Target: an elastic constant C33 of 131.38 GPa, within 20.00 GPa, among 9 crystals of space group P3. Candidates were calculated one by one with MACE-MPA-0 in MACE 0.3.16. Previous calculations provide the mean nearest-neighbour distance for every candidate, listed below.

```
candidate    mean nearest-neighbour distance (Å)
Hf3Ru3BiAs2                                2.633
Na6S5O                                     2.294
Na2SnBiAsS6                                2.549
Ta2VN3                                     2.022
Ta2MoN3                                    2.053
Ta3Nb2VN6                                  2.036
Ta2RuN3                                    2.052
Ta2WN3                                     2.050
Tl2SnBiAsS6                                2.582
```

Going by earlier results for crystals of space group P3, candidates with a larger mean nearest-neighbour distance should mostly have a lower elastic constant C33, so the choice is made on that basis.

The first candidate is Tl2SnBiAsS6, with an elastic constant C33 of 29.35 GPa. Below the target, hence a smaller mean nearest-neighbour distance: Na6S5O, with 2.294 Å, gives 51.41 GPa. Since the value falls short, we chose Ta2RuN3, with a smaller mean nearest-neighbour distance of 2.052 Å, and obtained 371.07 GPa. Above the target, hence a larger mean nearest-neighbour distance: Ta2MoN3, with 2.053 Å, gives 306.52 GPa. The closest result was 51.41 GPa, obtained for Na6S5O. That is not close enough, as the results and the guiding rule indicate a mean nearest-neighbour distance between 2.053 Å and 2.294 Å, and no candidate left untried lies in that range. The search therefore closes without a result.